## The density of Fe2CoNi4Pt (Pmm2) as a function of strain along [010] under uniaxial stress

We seek the strain along [010] under uniaxial stress for which the calculated density of Fe2CoNi4Pt (Pmm2) equals 11.00 g/cm³ within 0.01 g/cm³. All runs use PBEsol in VASP. The setting can take only the values 0, +1.5, +3 and +4.5 %, and each run uses one of these.

Starting at 0 %, the calculation gives 11.06 g/cm³. The current value is too high, and stretching a crystal usually lowers its density. Accordingly, +3 % is chosen next. It gives 10.95 g/cm³. A straight line through the last two points puts the target near +1.6 %. We run at +1.5 %, the nearest available setting, and obtain 11.00 g/cm³. The target is reached within the tolerance after three runs, and the search ends here.

The table that follows summarizes every run above, ordered as performed.

```
strain (%)	density (g/cm³)
0	11.06
3	10.95
1.5	11.00
```